The aim here is to find the pressure at which the density of Al2Pt (antifluorite) reaches 8.302 g/cm³, within 0.010 g/cm³. This is done with calculations using LDA in GPAW. Only a fixed set of settings is available for the runs, namely 0, 1.5, 3 and 4.5 GPa.

At 0 GPa, the first calculation gives 8.223 g/cm³. Because pressure raises the density, and the value at this point is too low, it makes sense to move to 1.5 GPa. This run gave 8.307 g/cm³. This result is close enough to the target of 8.302 g/cm³, and the search stops after two runs. If the runs are interpolated, the setting for exactly 8.302 g/cm³ comes out as about 1.41 GPa.